Finding the biaxial strain in the (10-10) plane that gives YScAl2O6 (P-3m1) a wanted mean nearest-neighbour distance

For YScAl2O6 (P-3m1), the mean nearest-neighbour distance is to be brought to 1.935 Å, within 0.002 Å, by choosing the biaxial strain in the (10-10) plane. Calculations with r2SCAN in VASP 6.6.1 at different settings settle the question. Calculations are available only at -2.4, -1.2, 0, +1.2 and +2.4 %, so the answer has to be chosen from among these settings.

The search opens with a run at 0 %, which gives 1.921 Å.

As the value we have is too low, we use the fact that stretching a crystal usually moves its atoms apart to decide where to go next. This points to +2.4 %, for which the calculation gives 1.936 Å.

With this result inside the tolerance, the search is finished.